Sought: which of 14 crystals that contain tungsten has a volume per atom of 25.609 Å³, within 0.700 Å³. The volume per atom is calculated with optB88-vdW in CP2K 2026.2, one candidate at a time.

The mean atomic mass of each candidate is already known and is listed below.

| candidate | structure | mean atomic mass (u) |
|---|---|---|
| WMoTe3S | P3m1 | 115.77 |
| WN | WC type | 98.92 |
| WMo3Te7Se | Pm | 120.32 |
| NbWSi3Ge | Pm | 72.27 |
| W4TeSe4S3 | P3m1 | 106.25 |
| WTe2 | P6_3/mmc | 146.35 |
| W3Te5S | Cm | 135.73 |
| ZrTiWSi6 | P2 | 54.60 |
| WTeSe | P3m1 | 130.14 |
| Ti3W2Si3 | P6_3/mcm | 74.44 |
| NbWSeS3 | P3m1 | 75.32 |
| WN2 | P-6m2 | 70.62 |
| WGe2 | I4/mmm | 109.70 |
| Al5AgWMo | P4/mmm | 65.32 |

Earlier results for crystals that contain tungsten show that those with a higher mean atomic mass mostly have a larger volume per atom. This was used to guide the choice.

The search starts with WN, for which a volume per atom of 10.313 Å³ is obtained.

The result is too low, so a crystal with a higher mean atomic mass is taken next: WTe2, with 146.35 u. It gives 27.160 Å³.

A straight line through the last two points meets the target at a mean atomic mass of about 141.98 u. W3Te5S is taken as nearest, at 135.73 u, and gives 26.027 Å³.

This crystal meets the target. The search was completed in three runs.